**Finding a target bulk modulus among crystals of space group Cm that contain sulfur**

This search goes through 13 crystals of space group Cm that contain sulfur until one reaches a bulk modulus of 61.2 GPa within 2.0 GPa. Calculations use PBE in the unnamed code, one candidate at a time. Known values of formation energy from earlier calculations are collected here for all candidates.

```
candidate    formation energy (eV/atom)
Zn3CdTe2SeS                     -0.5496
ZnBe3TeSe2S                     -0.6627
ZnHg2Te2S                       -0.2747
Sn4Te2SeS5                      -0.2802
Sn4Se5S3                        -0.3457
Ag4GeCS6                        -0.0211
Cd3TeSeS                        -0.5613
Sn4TeSe2S5                      -0.3083
Tl3AsSeS2                       -0.3185
Li4GeCS6                        -0.6634
Zn3HgTe2SeS                     -0.4561
Zn3CdSeS3                       -0.7412
MnZnS2                          -0.7179
```

Earlier results for crystals of space group Cm that contain sulfur show that those with a higher formation energy mostly have a lower bulk modulus. This guides the choice of the next candidate.

1. For Sn4Se5S3, the first candidate, the calculated bulk modulus is 33.2 GPa.
2. Below the target, so the search turns to a lower formation energy. MnZnS2, at -0.7179 eV/atom, yields 62.2 GPa.

This is the crystal the search was looking for.